For Zr3Hf (P6_3/mmc), the biaxial strain in the (0001) plane is to be found at which the strain normal to the plane comes to 0.65 %, with a tolerance of 0.10 %. The runs are done with PET-OMAD-S in UPET. The runs are restricted to -1.6, -0.8, +0.8 and +1.6 %.

At +0.8 %, a value of -0.60 % is found in the first run. Because a crystal that is stretched in a plane usually gets thinner across it, a value that is too low indicates on which side the next setting should lie. The setting -0.8 % was taken and yielded 0.66 %. This result is accepted, as it falls within the tolerance of the target. The search required two runs. By interpolation between runs, the exact value of 0.65 % corresponds to about -0.787 %.